Calculations with PBEsol in VASP are used to determine the pressure at which NaCl (rock salt) has a mean nearest-neighbour distance of 2.650 Å, within 0.009 Å. Calculations are available only at 0, 2, 4, 6 and 8 GPa, so the question can be answered only for these settings.

The search begins at 0 GPa, where the result is 2.797 Å. It is known that pressure usually brings the atoms closer together. With the current value too high, the search therefore continues at 4 GPa, where the result is 2.692 Å.

From a straight line through the latest two points, the target is expected at about 5.6 GPa. The next run therefore uses 6 GPa, the closest available setting, and yields 2.655 Å. Since the target of 2.650 Å is met within the tolerance, the search stops here.